At which pressure does the lattice parameter a of Zr3HfS8 (P-4m2) reach 4.3691 Å, within 0.0030 Å? Answered by PET-MAD-S 1.6 calculations in UPET 0.3.1. Choice of setting is restricted to 0, 1.5, 3 and 6 GPa.

First run at 0 GPa: 4.4055 Å.

So far the value is too high. It is known that pressure usually shortens the lattice parameters, so the next run uses 1.5 GPa and gives 4.3877 Å.

A straight line through the last two runs reaches the target near 3.1 GPa. The nearest available setting is 3 GPa, which gives 4.3706 Å.

This is within tolerance, and the search ends after three runs.

All runs above are tabulated here in order of execution.

| pressure (GPa) | a (Å) |
|---|---|
| 0 | 4.4055 |
| 1.5 | 4.3877 |
| 3 | 4.3706 |